**Finding the biaxial strain in the (0001) plane that gives WMoTe4 (P-3m1) a chosen mean nearest-neighbour distance**

The target is a mean nearest-neighbour distance of 2.7386 Å for WMoTe4 (P-3m1), with a tolerance of 0.0009 Å. Runs with rev-vdW-DF2 in VASP are made at different values of the biaxial strain in the (0001) plane until it is met. The accessible settings are limited to -1.5, -0.75, 0, +0.75 and +1.5 %.

Starting at +1.5 %, the calculation returns 2.7440 Å. So far the value is too high. The relevant fact is that stretching a crystal usually moves its atoms apart. Accordingly, 0 % is tried next. Its result is 2.7340 Å. Drawing a straight line through the two latest points places the target near +0.69 %. The run is made at +0.75 %, the nearest available setting, and gives 2.7387 Å. With this value the target is reached within the tolerance. The search is complete.